For ZnO (zinc blende), the pressure giving a change in volume per atom of −1.94 % within 0.20 % is located by calculations with rigid-ion Morse in LAMMPS. Runs can be performed at 3, 6, 9 and 12 GPa, and at no other setting.

Run 1 is made at 12 GPa and gives −6.36 %. The first run used the extreme setting at one end of the available range, and its value was already too low. Only settings on one side of it could therefore raise the value, and the next run used 9 GPa, which gave −5.00 %.

From a straight line through the two latest runs, the target lies at about 2.3 GPa. The nearest setting available is 3 GPa. It gives −1.86 %. This is within the tolerance, and the search was stopped after three runs.

Table of all runs, listed in the order in which they were carried out:

| pressure (GPa) | change in volume (%) |
|---|---|
| 12 | −6.36 |
| 9 | −5.00 |
| 3 | −1.86 |